Setting the lattice parameter a of ZnTe (zinc blende) through the share of Te replaced by As

The task is to find the share of Te replaced by As at which ZnTe (zinc blende) has a lattice parameter a of 6.0692 Å, within 0.0100 Å. I use PBE calculations in GPAW for it. Keep in mind that the setup allows 0, 6.25, 12.5 and 25 % and nothing else.

The first result, at 25 %, is 6.0340 Å.

A value below the target came from the very first run, which used an extreme setting. Only the settings on the opposite side are left, and 6.25 % is tried next, giving 6.1284 Å.

A straight line through the last two results points to about 18.0 %. I run 12.5 %, the closest setting available, and it gives 6.0957 Å.

Although 6.0692 Å falls between the results for the neighbouring settings 12.5 % and 25 %, neither of them comes within the tolerance, so the search ends without a match. Of the two, 12.5 % comes closest with 6.0957 Å, and interpolating linearly between them puts the target near 17.9 %.

For reference, this table collects every run from the text above, in the order in which I ran them.

| share replaced (%) | a (Å) |
|---|---|
| 25 | 6.0340 |
| 6.25 | 6.1284 |
| 12.5 | 6.0957 |